Identifying a candidate with the required entropy at 298 K among crystals that contain nitrogen

Using UPET 0.3.1 with PET-OMAD-S, the entropy at 298 K is calculated for candidates from 12 crystals that contain nitrogen, one at a time, until one reaches 23.4 J/(K·mol of atoms) within 0.7 J/(K·mol of atoms).

For each candidate, the mean atomic mass is available in advance, as follows.

| candidate | structure | mean atomic mass (u) |
|---|---|---|
| RuWN | P4/nmm | 99.6 |
| AlB5N6 | P31m | 13.8 |
| Zr2CN | P4/mmm | 52.1 |
| NaPN2 | I-42d | 20.5 |
| Ta2NbN3 | P-6m2 | 82.8 |
| Hf4CN3 | Pm-3m | 96.0 |
| CdCN2 | R-3m | 38.1 |
| B4P3N | Cm | 18.8 |
| Al6As5N | P31m | 45.9 |
| B2PN | P3m1 | 16.7 |
| Ca2NCl | R-3m | 32.4 |
| GaAl3N4 | Pm | 25.8 |

Earlier results for crystals that contain nitrogen show that those with a higher mean atomic mass mostly have a higher entropy at 298 K, and this guides the choice of candidates.

A first calculation, for CdCN2, returns 21.9 J/(K·mol of atoms).

This is too low, so a crystal with a higher mean atomic mass comes next: Zr2CN, whose mean atomic mass is 52.1 u. It gives 17.5 J/(K·mol of atoms).

Zr2CN does not follow the expected trend: its result is further from the target. The mean atomic mass alone is therefore not a reliable guide, and the search carries on. Since the result is below the target, Ta2NbN3 is chosen next for its higher mean atomic mass of 82.8 u. Its result is 17.7 J/(K·mol of atoms).

The result lies below the target. The next choice, RuWN, has a higher mean atomic mass of 99.6 u and gives 23.2 J/(K·mol of atoms).

The result is within tolerance of the target, which identifies this as the crystal sought.